This section searches 12 crystals of space group Cm for one with a band gap of 2.09 eV within 0.10 eV. Each candidate's band gap is calculated in turn with r2SCAN, using VASP 6.6.1. Earlier calculations give the following values of formation energy for the candidates.

```
candidate      formation energy (eV/atom)
Al5Ga3Sb3As5                       -0.405
Au3SiSn3                           -0.025
SiGe4Sn5                            0.070
Zn3Cd2Te3Se2                       -0.640
ZrSi2Ge4SnO16                      -2.269
CaZrO3                             -3.527
Mg3Zn2CdTe6                        -0.796
MgGe2SnN4                          -0.200
Zn3HgTe3Se                         -0.494
Zr2HfMoC4                          -0.375
Al8In2SbAs4P5                      -0.563
Ge11C                               0.205
```

Previous results show a tendency, within crystals of space group Cm, for a higher formation energy to go with a smaller band gap. This informs the order in which candidates are examined.

A first calculation, for Ge11C, returns 0.00 eV. This is too low, so a crystal with a lower formation energy comes next: ZrSi2Ge4SnO16, whose formation energy is -2.269 eV/atom. It gives 2.85 eV. Since the result is above the target, Zn3Cd2Te3Se2 is chosen next for its higher formation energy of -0.640 eV/atom. Its result is 1.20 eV. The result lies below the target. The next choice, Mg3Zn2CdTe6, has a lower formation energy of -0.796 eV/atom and gives 2.10 eV. That matches the target of 2.09 eV to within tolerance, so this crystal is the one sought, found after four runs.